The task was to determine at which biaxial strain in the (010) plane SrTaNb2C6 (Cm) has a mean nearest-neighbour distance of 1.710 Å to within 0.001 Å. I answered it with PET-MAD-S 1.6 runs in UPET. The available settings are limited to -3.6, -2.4, -1.2 and 0 %, and I have no runs at any other value.

Starting point: 0 %, result 1.716 Å.

At this point the result is too high. I know that stretching a crystal usually moves its atoms apart, so the next setting to try is -2.4 %. It gave 1.711 Å. The result lies within the tolerance of the target, so no further runs are needed.